## Finding a crystal with a given density among crystals that contain sulfur

In this exercise, we search 10 crystals that contain sulfur for one with a density of 5.2 g/cm³, to within 0.2 g/cm³. Each candidate is calculated separately with PBE+D3(BJ) in the unnamed plane-wave code. Before starting, here is the mean atomic mass of every candidate:

| candidate | mean atomic mass (u) |
|---|---|
| KS8 (Pmmm) | 33 |
| SiS2 (P2_1/c) | 31 |
| Ga4Se3S (Pmn2_1) | 68 |
| Au2S3 (P-3m1) | 98 |
| Ga4SeS3 (Pmn2_1) | 57 |
| SnS2 (2H-MoS2 type) | 61 |
| MgS (wurtzite) | 28 |
| CaS (rock salt) | 36 |
| VS2 (CdI2 type) | 38 |
| PbS (R3m) | 120 |

To choose the next candidate, we use a trend seen in earlier results for crystals that contain sulfur: those with a higher mean atomic mass mostly have a higher density.

First we calculate KS8 and obtain 2.3 g/cm³.

That is too low, so the next candidate should have a higher mean atomic mass: Ga4Se3S, with 68 u. It gives 4.8 g/cm³.

Too low. Next is Au2S3, whose mean atomic mass is higher, at 98 u. Its result is 8.7 g/cm³.

The search ends here without a hit. The rule that guided it, combined with what we computed, points to a mean atomic mass somewhere from 68 u to 98 u. There is no untried candidate in that interval, so we stop. For the record, the closest result was the one for Ga4Se3S, at 4.8 g/cm³.